For Sn (I4_1/amd), we search for the share of Sn replaced by Al that brings the lattice parameter a to 5.955 Å, allowing a deviation of 0.003 Å. All runs use PBE in CP2K. Only the following settings are available for runs: 0, 3.12, 6.25 and 12.5 %.

At 0 %, the starting point, the result is 5.969 Å. The result at the extreme setting exceeds the target, which leaves settings on a single side. Of these, 3.12 % is the next to run, and it returns 5.954 Å.

The value falls within the tolerance, so no further runs are needed. In all, the search took two runs. If we interpolate between the runs, we find that 5.955 Å itself would be reached near 2.91 %.